Find the strain along [111] under uniaxial stress for which the volume per atom of AlN (rock salt) is 8.34 Å³, to within 0.01 Å³. The volume per atom comes from PBEsol calculations in VASP. The available settings are -1, 0, +1 and +2 %. There are no runs at any other setting.

We start at −1 %. That gives 8.20 Å³. We know that stretching a crystal usually gives it more volume. With the current value too low, that points to 0 %, and the run there gives 8.27 Å³. On a straight line through the last two results, the target sits at about +1.0 %. At +1 %, the nearest setting, we get 8.34 Å³. That is close enough to 8.34 Å³, within the tolerance, so the search ends after three runs.